For GaAlP2 (Pm), the share of Al replaced by In was sought at which the mean nearest-neighbour distance equalled 2.45 Å to within 0.01 Å. The mean nearest-neighbour distance was calculated with MACE-MPA-0 using MACE. The calculations were restricted to 0, 25, 50, 75 and 100 %, and no other settings were available.

A first calculation was carried out at 0 % and gave 2.38 Å.

Because the opening run sat at an extreme of the range and its result fell short of the target, the search continued from the one side left open. Setting 50 % was tried next and yielded 2.41 Å.

The change was in the right direction but insufficient, so the setting was moved on to 75 %, which gave 2.43 Å.

Drawing a straight line through the two most recent results gave an estimate of about 100 %. At 100 %, the nearest setting available, the value was 2.45 Å.

As this was within the tolerance, the search stopped at that point.